The task is to find which of 15 crystals that contain cadmium has a band gap of 0.64 eV, within 0.09 eV. We calculate the band gap one candidate at a time with MS2 in VASP 6.6.1. Earlier calculations supply the formation energy for every candidate. The table collects these values.

```json
[
  {"candidate": "MgCdTeSe", "structure": "Pmm2", "formation energy (eV/atom)": -0.80},
  {"candidate": "CdNi2Ru", "structure": "Heusler", "formation energy (eV/atom)": 0.33},
  {"candidate": "Mg2TlCd", "structure": "F-43m", "formation energy (eV/atom)": 0.03},
  {"candidate": "CaCd2", "structure": "I4/mmm", "formation energy (eV/atom)": -0.24},
  {"candidate": "CdSnSe2", "structure": "P4/mmm", "formation energy (eV/atom)": -0.43},
  {"candidate": "CdPbSe2", "structure": "P-4m2", "formation energy (eV/atom)": -0.38},
  {"candidate": "CdGeSe2", "structure": "P4/mmm", "formation energy (eV/atom)": -0.32},
  {"candidate": "Rb2CdI2Cl2", "structure": "I4/mmm", "formation energy (eV/atom)": -1.50},
  {"candidate": "MgCdHg2SeS3", "structure": "Pm", "formation energy (eV/atom)": -0.58},
  {"candidate": "Cd2Pt", "structure": "antifluorite", "formation energy (eV/atom)": -0.14},
  {"candidate": "CdHg3SeS3", "structure": "Amm2", "formation energy (eV/atom)": -0.24},
  {"candidate": "CdS", "structure": "rock salt", "formation energy (eV/atom)": -0.54},
  {"candidate": "Ca2Cd2SbAsI2", "structure": "Fmm2", "formation energy (eV/atom)": -0.68},
  {"candidate": "Mg2CdHgSeS3", "structure": "Amm2", "formation energy (eV/atom)": -0.93},
  {"candidate": "CsCdCl3", "structure": "cubic perovskite", "formation energy (eV/atom)": -1.57}
]
```

Within crystals that contain cadmium, a higher formation energy mostly means a smaller band gap, as earlier results show. This trend steers the selection.

The search begins with MgCdTeSe. Its band gap comes out at 1.56 eV.

Above target. Next comes CdGeSe2, with a higher formation energy (-0.32 eV/atom), and the result is 0.00 eV.

The linear estimate from the last two results points to a formation energy near -0.52 eV/atom. We take CdS (-0.54 eV/atom), the nearest of those left, and get 0.66 eV.

That result matches the target within the tolerance, and this crystal is the one the search looks for.